Screening crystals that contain oxygen for a given density

We search 11 crystals that contain oxygen for a density of 5.50 g/cm³, within 0.20 g/cm³, calculating one candidate at a time with PET-OMAD-S in UPET.

Below, the mean atomic mass is listed for each candidate. These values are already known.

| candidate | mean atomic mass (u) |
|---|---|
| WSn3O8 (Immm) | 56 |
| TiV4RuW2O20 (Pm) | 37 |
| BaNa2MgPNO8 (P3) | 27 |
| Ca4SO3 (Pm-3m) | 30 |
| Hf2SnO6 (Immm) | 64 |
| Al2O3 (Fdd2) | 20 |
| LuAlO3 (P6_3/mmc) | 50 |
| Na2TaNbO6 (P4/mmm) | 42 |
| WSnO5 (Amm2) | 55 |
| TaVO5 (Pm) | 45 |
| CoBiO3 (P4mm) | 63 |

Earlier results for crystals that contain oxygen show that those with a higher mean atomic mass mostly have a higher density. This guides the choice among the candidates. The first candidate is Al2O3, with a density of 4.04 g/cm³. The last value is too low. A higher mean atomic mass points to Ca4SO3, at 30 u, which gives 3.09 g/cm³. Contrary to the expectation from its mean atomic mass, Ca4SO3 is further from the target. We continue with this in mind. Since the value falls short of the target, Na2TaNbO6 follows, with a higher mean atomic mass of 42 u. It yields 5.61 g/cm³. With a value this close to the target of 5.50 g/cm³, this crystal is the answer, found after three runs.